We seek the biaxial strain in the (100) plane for which the density of Ga2O3 (C2/m) equals 5.461 g/cm³ within 0.009 g/cm³. The calculations are done with GFN1-xTB using tblite 0.8.0. The set of possible settings was limited to 0, +1, +2 and +3 %.

At 0 %, the calculation yields 5.567 g/cm³. The value obtained so far is too high. Since stretching a crystal usually lowers its density, the search moves to +1 %. This run gives 5.525 g/cm³. The last step went the right way but not far enough. The next run is at +2 %, further on. It gives 5.481 g/cm³. Moving further in the same direction, we run at +3 %. It returns 5.437 g/cm³. The search ends without a match. The target of 5.461 g/cm³ lies between the results for +2 % and +3 %. Neither result is within the tolerance. The best available setting is +2 %, which gives 5.481 g/cm³. Linear interpolation places the target near +2.5 %.